Finding the pressure that gives Mg2Ge (antifluorite) a chosen maximum zone-centre phonon frequency without LO shift

We want the pressure at which Mg2Ge (antifluorite) has a maximum zone-centre phonon frequency without LO shift of 273.65 cm⁻¹, give or take 1.00 cm⁻¹, and find it with PBE in VASP. Only the settings 0, 1.5, 3 and 4.5 GPa are available for runs.

We start at 0 GPa, which gives 249.48 cm⁻¹.

The first setting tried sits at the edge of the range, and the result was too low. Only settings on one side are left to try. 3 GPa comes next and yields 267.83 cm⁻¹.

Drawing a straight line through the last two results puts the target at roughly 4.0 GPa. We therefore run at 4.5 GPa, the closest setting available, and get 273.67 cm⁻¹.

This meets the target of 273.65 cm⁻¹ within the tolerance, so no further runs are needed.

The runs mentioned on this page are tabulated below in the sequence they were done.

```
pressure (GPa)  max. phonon at Γ, no LO shift (cm⁻¹)
0                                             249.48
3                                             267.83
4.5                                           273.67
```